We look for the pressure at which ZrReTe2S2 (P-6m2) has a volume per atom of 22.35 Å³, within 0.05 Å³, using rev-vdW-DF2 in VASP. Only the settings 0, 0.5, 1, 1.5 and 2 GPa are available for runs.

The search begins with a run at 0 GPa, which gives 22.66 Å³. Because pressure lowers the volume per atom, a value that is too high calls for 1 GPa next. This run gives 22.11 Å³.

A linear estimate from the last two runs puts the target near 0.56 GPa. We run at 0.5 GPa, the closest setting available, and get 22.37 Å³. This meets the target of 22.35 Å³ within the tolerance, so no further runs are needed. In total the search took three runs.